# Search for the number of layers that yields a target band gap in BN (Fmm2)

The number of layers required for the band gap of BN (Fmm2) to reach 5.068 eV, within a tolerance of 0.040 eV, is located by a series of LAK runs in VASP 6.6.1. Structural relaxation was performed separately, using rev-vdW-DF2, before the properties were computed. The accessible settings were limited to 1, 2, 3 and 5 layers, and no intermediate values were considered.

The search is started at 5 layers, where 4.294 eV is obtained.
The value from the first run at an extreme setting was found to be too low, which left settings on one side only. 2 layers was taken next and gave 4.801 eV.
Proceeding further in the same direction, a calculation at 1 layer is performed and gives 5.062 eV.
The tolerance is therefore satisfied, and the search was completed after three runs.